Using r2SCAN in GPAW 26.7.0, we search for the share of Te replaced by Se at which the lattice parameter a of PbTe (Cmcm) equals 4.405 Å to within 0.010 Å. The calculations, however, can be carried out only at 0, 12.5, 50, 75 and 100 %, so any answer has to come from among these settings.

Starting at 100 %, we obtain 4.265 Å.

The first run was made at one end of the range of settings, and its value came out too low. Only settings on one side of it are left to try, so we turn next to 50 %, which gives 4.410 Å. Since this is within the tolerance of the target, the search ends at this point.